Search for the biaxial strain in the (100) plane that gives Sr2HfTiO6 (Amm2) the wanted band gap

The aim is to find the biaxial strain in the (100) plane at which Sr2HfTiO6 (Amm2) has a band gap of 2.68 eV (within 0.04 eV), using PBE calculations carried out with Quantum ESPRESSO. Runs are restricted to -3, -1.5, 0, +1.5 and +3 %.

Starting at -3 %, the calculation yields 2.36 eV.
Here the opening run sat at a limit of the range and came out too low. The search therefore turns to the remaining side, where 0 % gives 2.89 eV.
Joining the last two runs by a straight line gives an estimate of about -1.2 %, and the closest setting that can be used, -1.5 %, gives 2.67 eV.
The result meets the target of 2.68 eV within the tolerance, which ends the search.

Below, the complete set of runs described in this section is given in the sequence in which they were made.

| strain (%) | band gap (eV) |
|---|---|
| -3 | 2.36 |
| 0 | 2.89 |
| -1.5 | 2.67 |